## Setting the lattice parameter c of MgGeO3 (C2/c) through the choice of share of Mg replaced by Zn

Which share of Mg replaced by Zn gives MgGeO3 (C2/c) a lattice parameter c of 5.228 Å, within 0.002 Å? Runs with PBE in VASP settle it. Runs can be done only at 0, 25, 50, 75 and 100 %.

Starting point: 100 %, giving 5.507 Å.

Since the first run, at an extreme setting, came out too high, the search can only move in one direction. 75 % is next and yields 5.439 Å.

The step was in the right direction but fell short. Continuing to 50 % gives 5.273 Å.

Right direction, too small a step. The next run is further on, at 0 %, and gives 5.228 Å.

That meets the target 5.228 Å within the tolerance. Search complete after four runs.